We look for a crystal with a transverse speed of sound of 2.95 km/s within 0.06 km/s among 15 crystals of space group R-3m. Each candidate gets its own PBE calculation in CP2K.

The table below lists the known mean atomic mass of each candidate.

```
candidate  mean atomic mass (u)
CaPbF4                    53.88
Al2AsP                    39.96
Li5BrCl4                  25.64
KYS2                      48.03
LiSbS2                    48.21
AlCuTe2                   86.43
LiYS2                     39.99
ScInN2                    46.95
LiAsSe2                   59.95
KAsS2                     44.53
NaYS2                     44.00
Sn3PbS4                   86.45
AlAuO2                    63.99
KLuF4                     48.34
Sn2SeS                    87.11
```

Earlier results for crystals of space group R-3m show that those with a higher mean atomic mass mostly have a lower transverse speed of sound. We use this to guide the choice. The search begins with AlCuTe2 and obtains 2.10 km/s. We need a lower mean atomic mass and take CaPbF4, with 53.88 u. It returns 2.21 km/s. The result falls short of the target. Next comes Li5BrCl4, whose mean atomic mass is lower at 25.64 u, and it yields 2.99 km/s. This meets the target 2.95 km/s, so this crystal is the one we look for. The search ends after three runs.